**Finding the strain along [100] under uniaxial stress that gives Ga2InN3 (Cmc2_1) a specified volume per atom**

This problem asks for the strain along [100] under uniaxial stress that brings the volume per atom of Ga2InN3 (Cmc2_1) to 12.57 Å³, within 0.01 Å³. Each run is a PBEsol calculation in Quantum ESPRESSO 7.5. Calculations can be carried out only at the following settings: -1.5, -1, -0.5 and 0 %.

Starting at -1 %, the calculation gives 12.53 Å³. The current value is too low. It is known that stretching a crystal usually gives it more volume, so the search continues with 0 %, which yields 12.60 Å³. Taking the last two runs and assuming a straight line, the target is expected near -0.43 %. The nearest possible setting is -0.5 %, and it gives 12.56 Å³. The target is thus met within the tolerance, and the search concludes after three runs.